## Tuning Co4Si3Ge (R3) to a wanted lattice parameter c by varying the pressure

We want the pressure at which Co4Si3Ge (R3) has a lattice parameter c of 7.6499 Å, give or take 0.0060 Å. The runs below use r2SCAN in VASP 6.6.1. The settings available are 0, 3, 6 and 12 GPa. No other values can be run.

At 0 GPa the result is 7.7129 Å. At this point the result is too high. The physics helps here: pressure usually shortens the lattice parameters. So 6 GPa is the sensible next step, and it returns 7.6505 Å. That is within the tolerance, so the search stops here.